Search for the strain along [110] under uniaxial stress that gives TiAl3 (I4/mmm) the wanted electron mean free path at 300 K

Calculations with PBEsol (unnamed code) were used to establish which strain along [110] under uniaxial stress brings the electron mean free path at 300 K of TiAl3 (I4/mmm) to 14.6 nm, with a tolerance of 0.1 nm. Only the settings -2, -1, 0, +1 and +2 % were accessible in the calculations.

A value of 13.8 nm is obtained in the first run, at +2 %.

Here the opening run sat at a limit of the range and came out too low. The search therefore turns to the remaining side, where +1 % gives 14.6 nm.

That is close enough to 14.6 nm, and the search concludes after two runs.